### Search for a specific shear modulus among crystals of the Cu3Au type

Which of the 10 crystals of the Cu3Au type has a shear modulus within 0.9 GPa of 62.6 GPa? I calculated the candidates in turn with EAM, using LAMMPS.

Listed here is the volume per atom of each candidate, as obtained in earlier calculations.

| candidate | volume per atom (Å³) |
|---|---|
| NiAg3 | 15.86 |
| Ni3Pd | 12.02 |
| Co3Pt | 11.86 |
| AlPt3 | 15.01 |
| Co3Cu | 11.29 |
| Co3Au | 12.61 |
| AlAu3 | 16.96 |
| Fe3Au | 12.93 |
| Co3Ag | 12.89 |
| Al3Ni | 13.73 |

Earlier results for crystals of the Cu3Au type show that those with a larger volume per atom mostly have a lower shear modulus, and this is used to guide the choice of candidates.

The first candidate is AlAu3, with a calculated shear modulus of 26.2 GPa. The value is too low. Moving to a smaller volume per atom, the next candidate was Co3Pt, with 11.86 Å³, and it gave 54.6 GPa. That is too low, so the next candidate should have a smaller volume per atom: Co3Cu, at 11.29 Å³. It gave 61.9 GPa. This is the crystal in question, and the search ends after three runs.